Screening crystals of space group P-43m for a wanted minimum optical phonon frequency

Among 14 crystals of space group P-43m, we search for one with a minimum optical phonon frequency of 76.06 cm⁻¹ within 9.00 cm⁻¹, calculating each candidate separately with PET-OMat-S in UPET. For each candidate, the mean nearest-neighbour distance was already available from earlier calculations:

```
candidate,mean nearest-neighbour distance (Å)
GaIn3N4,2.0671
Si5C3,1.9983
Si3C5,1.7431
Ti3SiC4,1.9737
In4Sb3P,2.7264
RbK3Na4Se4,3.1939
Al3InN4,1.9533
Cu4SnN4,2.0455
ZnCd3S4,2.4519
Na3CaYSe4,2.8273
Cu4HN,1.6753
Cu3AsS4,2.2859
Ga4Sb3As,2.5964
Mg4MoN4,2.0967
```

For crystals of space group P-43m, earlier results show that a larger mean nearest-neighbour distance mostly goes with a lower minimum optical phonon frequency, and the choice of candidates followed this trend.

Starting with Na3CaYSe4, the calculated minimum optical phonon frequency is 43.17 cm⁻¹.

Because this is too low, we move to a smaller mean nearest-neighbour distance and calculate In4Sb3P, whose mean nearest-neighbour distance is 2.7264 Å. This gives 37.10 cm⁻¹.

In4Sb3P moves the result away from the target instead of closer, so other factors besides the mean nearest-neighbour distance matter. The search goes on. Since the value is too low, the next candidate is Ga4Sb3As, with a smaller mean nearest-neighbour distance of 2.5964 Å. Its result is 54.49 cm⁻¹.

The last two results give a linear estimate of about 2.4352 Å for the mean nearest-neighbour distance. Among the candidates left, ZnCd3S4 is closest with 2.4519 Å, and its result is 56.31 cm⁻¹.

This is too low, so a crystal with a smaller mean nearest-neighbour distance is next: Cu3AsS4, whose mean nearest-neighbour distance is 2.2859 Å. It gives 77.91 cm⁻¹.

This crystal is therefore the one the search was looking for.